# Selecting from crystals that contain manganese by Fermi velocity

This brief records a search among 13 crystals that contain manganese for a Fermi velocity of 3.16 ×10⁵ m/s (tolerance 0.20 ×10⁵ m/s). Each candidate is calculated in turn with CP2K at the PBE level. Earlier calculations provide the volume per atom for every candidate, as given in the following table.

```
candidate     structure  volume per atom (Å³)
Mn2WSn          Heusler                 14.32
MnPtSb     half-Heusler                 20.61
MnGaNiPt          F-43m                 13.87
MnPd          CsCl type                 15.34
MnPdSb     half-Heusler                 20.53
MnAl             P4/mmm                 13.49
MnCrSe2          P4/mmm                 19.82
MnGaPt     half-Heusler                 18.13
NbMn               R-3m                 15.09
MnCdO2             R-3m                 12.44
MnIrSb     half-Heusler                 19.41
MnFeNiPt           Pmmm                 13.34
MnNi2Si         Heusler                 11.63
```

Among crystals that contain manganese, a larger volume per atom has in earlier results mostly gone together with a higher Fermi velocity. The search makes use of this tendency.

MnIrSb is calculated first. Its Fermi velocity is 4.21 ×10⁵ m/s.

The last value being too high, MnGaPt follows, with a smaller volume per atom of 18.13 Å³. It returns 4.00 ×10⁵ m/s.

Drawing a straight line through the last two points gives a volume per atom of approximately 13.01 Å³. Among the candidates not yet calculated, MnFeNiPt (13.34 Å³) is nearest, and it gives 3.27 ×10⁵ m/s.

With this result inside the tolerance, the crystal is identified and the search stops.